This section searches for the biaxial strain in the (11-20) plane that gives AlB3N4 (P3m1) a minimum direct gap of 0.739 eV, within 0.040 eV, using GFN1-xTB in tblite. In this workflow the setting can take the values -2, -1, 0, +1 and +2 % and nothing in between.

Our first setting is 0 %. The result is 1.195 eV. The value is too high. With only one run we cannot tell the direction, so we try −1 % next and get 1.382 eV.

A straight line through the last two runs reaches the target at about +2.4 %. The nearest setting available is +2 %, which gives 0.727 eV. Since this is close enough to 0.739 eV, within the tolerance, no further runs are needed. The search took three runs in total.